### Finding the strain along [100] under uniaxial stress that gives Mg4SiGe (P4/mmm) a target minimum optical phonon frequency

We looked for the strain along [100] under uniaxial stress that brings the minimum optical phonon frequency of Mg4SiGe (P4/mmm) to 154.84 cm⁻¹ (tolerance 0.60 cm⁻¹), calculating with PET-MAD-S 1.6+D3(BJ) in UPET. Only -3, -1.5, 0, +1.5 and +3 % can be used as settings for the runs.

A first calculation at 0 % yields 149.50 cm⁻¹. The value is below the target. With only one point the direction is unclear, so a second run at -1.5 % was made, giving 152.32 cm⁻¹. The last two points, joined by a straight line, meet the target at about -2.8 %. We used -3 %, the nearest setting, which gives 154.52 cm⁻¹. Close enough to 154.84 cm⁻¹, so the search is complete.